The question is which of 13 crystals of space group P6_3mc that contain selenium has a formation energy equal to -0.4281 eV/atom to within 0.0200 eV/atom. Candidates are calculated one after another with PBEsol, using Quantum ESPRESSO 7.5.

Each candidate is listed with its mean atomic mass, which does not need to be calculated.

```
candidate	mean atomic mass (u)
ZnPbSe2	107.6
Cd3TeSe2	103.8
Cd4TeSe3	101.8
HgCdSe2	117.7
MgHgSe2	95.7
Na6ZnSe3S	42.9
CdPbSe2	119.4
ZnCdSe2	83.9
Cd4Te3Se	113.9
Na6ZnSe4	47.2
Zn2SeS	60.4
Sc2SeSO	43.4
ZnHgSe2	106.0
```

For crystals of space group P6_3mc that contain selenium, earlier results indicate that mean atomic mass and formation energy mostly rise together: a higher mean atomic mass goes with a higher formation energy. This relation is used to select candidates.

For ZnCdSe2, the first crystal calculated, the formation energy comes out as -0.5832 eV/atom.

The value is too low. MgHgSe2, with its higher mean atomic mass of 95.7 u, is calculated next and yields -0.6873 eV/atom.

The value for MgHgSe2 deviates from the trend expected from its mean atomic mass. Factors other than mean atomic mass evidently contribute. The search goes on. To raise the result, ZnPbSe2 is chosen, whose mean atomic mass is higher (107.6 u). Its value is -0.4271 eV/atom.

This is the crystal that was looked for. No further candidates are examined.